Locating the strain along [1-100] under uniaxial stress at which AlInAs2 (R3m) attains a target mean nearest-neighbour distance

The aim is to find the strain along [1-100] under uniaxial stress that brings the mean nearest-neighbour distance of AlInAs2 (R3m) to 2.4930 Å with a tolerance of 0.0010 Å. Calculations are carried out at the PBEsol level in the unnamed code. No settings other than -1.5, 0, +1.5 and +3 % were included in the calculations.

An initial run at +3 % yields 2.5025 Å.
The result to date is too high. It is established that stretching a crystal usually moves its atoms apart, so the search continues with +1.5 %, for which a value of 2.5000 Å is obtained.
From a linear estimate through the last two points, the target should lie at roughly -2.7 %. At -1.5 %, the closest available setting, we obtain 2.4906 Å.
The target lies between the results at -1.5 % and +1.5 %, so the next run is at 0 %, which yields 2.4975 Å.
Neither of the neighbouring settings -1.5 % and 0 % reproduces 2.4930 Å within the tolerance, although their results lie on either side of it. The closest value, 2.4906 Å, is that of -1.5 %. A linear estimate between the two places the target at about -1.0 %.